This search uses MACE-MPA-0+D3(BJ) in MACE to calculate the volume per atom of 11 crystals of space group Fm-3m that contain oxygen, one at a time, until one comes to 13.7 Å³ within 0.1 Å³. The table below gives the known mean atomic mass of each candidate.

```
candidate	mean atomic mass (u)
BaCaTi2O6	36.91
Sr2HfPbO6	65.69
TiCd2SiO6	39.68
NaLaZr2O6	44.03
SrTi2PbO6	48.65
Sr2HfGeO6	52.24
SrMgTi2O6	30.37
BaSrZr2O6	50.34
Ba2YbSbO6	66.55
Sr2HfSnO6	56.84
Sr2TiPbO6	52.63
```

Among crystals of space group Fm-3m that contain oxygen, a higher mean atomic mass has mostly gone with a larger volume per atom in earlier results. That is used here to pick candidates. We start with SrTi2PbO6. Its volume per atom comes out at 12.2 Å³. Since the value falls short, we turn to Sr2HfSnO6, with a higher mean atomic mass of 56.84 u. The result is 13.7 Å³. That is a match, which ends the search after two runs.